Calculations with r2SCAN+SOC in the unnamed code are used to find the biaxial strain in the (001) plane at which ThTc2Si2 (I4/mmm) has a strain normal to the plane of -2.32 %, to within 0.20 %. At settings other than -1.6, -0.8, +0.8 and +1.6 %, no runs could be done.

We start at +0.8 %, which gives -1.18 %. Up to this point the value was too high. It is known that a crystal that is stretched in a plane usually gets thinner across it, so the search moved to +1.6 % and obtained -2.23 %. The result lies close enough to -2.32 % to count as a match, and the search stopped here.